### Pressure as a control on the mean nearest-neighbour distance of SnO2 (rutile)

For SnO2 (rutile), we search for the pressure that yields a mean nearest-neighbour distance of 2.10 Å within 0.01 Å, running rev-vdW-DF2 calculations in CP2K. Runs are available at 0, 4, 8 and 12 GPa and at no other settings.

The search starts at 12 GPa, where the result is 2.04 Å. The current result is too low, and pressure usually brings the atoms closer together. The next run therefore uses 8 GPa and yields 2.05 Å. We continue in the same direction to 0 GPa, since the last step did not go far enough. It gives 2.10 Å. This is within the tolerance of the target value, so the search ends.